The question here is at which pressure the mean nearest-neighbour distance of NiPt2Ge2 (Amm2) reaches 2.4560 Å, within 0.0020 Å. I answered it with PET-OMAD-S calculations in UPET. Only a fixed set of settings could be run, namely 0, 2.5, 5 and 7.5 GPa.

A first run at 0 GPa resulted in 2.4672 Å.

The last result was too high, and because pressure usually brings the atoms closer together, the following run used 2.5 GPa. It returned 2.4550 Å.

This falls within the tolerance, and the search was complete.